Target lattice parameter c of GeSn (Pm): scan over share of Ge replaced by P

The task was to find the share of Ge replaced by P at which the lattice parameter c of GeSn (Pm) reached 8.64 Å, within 0.01 Å. This was answered with calculations using PET-OMat-S in UPET. The available settings were 0, 6.25, 12.5 and 25 %, and no runs were made at other values.

A first run was made at 12.5 %. It gave 8.74 Å. The value was above the target. Since a single run gave no direction, we tried 0 % next, which gave 8.79 Å. Because the last step went the wrong way, we ran the calculation at 25 % on the other side and obtained 8.64 Å. With this result inside the tolerance, the search was complete after three runs.